Finding the thickness of a film with (11-20) faces that gives ZnTe (P6_422) the electron affinity we want

Which thickness of a film with (11-20) faces gives ZnTe (P6_422) an electron affinity of 3.703 eV, to within 0.030 eV? We find out by calculating with r2SCAN in the unnamed plane-wave code. We can only run calculations at 5, 7.1, 9.2 and 11.4 Å, so those are the settings we have to work with.

At 9.2 Å, our first calculation gives 4.089 eV. That is too high, and one run doesn't tell us which way to go, so we try 7.1 Å next, which gives 4.055 eV. The last step helps but doesn't reach the target, so we continue to 5 Å. That gives 3.703 eV. This one lands close enough to 3.703 eV, inside the tolerance, and the search ends.